For PbSe (Cmcm), the question is which strain along [100] under uniaxial stress gives a mean nearest-neighbour distance of 2.836 Å within 0.001 Å. Each run is a rev-vdW-DF2 calculation in Quantum ESPRESSO. The entries for this crystal cover -1.2, 0, +1.2 and +2.4 % and no other settings.

First run: 0 %, giving 2.841 Å.
Too high so far. A second run at −1.2 % fixes the direction and gives 2.846 Å.
By linear estimate from the last two runs, the target lies near +1.2 %. The run at +1.2 %, the closest setting available, gives 2.836 Å.
This is within the tolerance of the target, and the search ends after three runs.

All runs described above are listed below in the order in which they were made.

```
strain (%)  mean nearest-neighbour distance (Å)
0                                         2.841
−1.2                                      2.846
1.2                                       2.836
```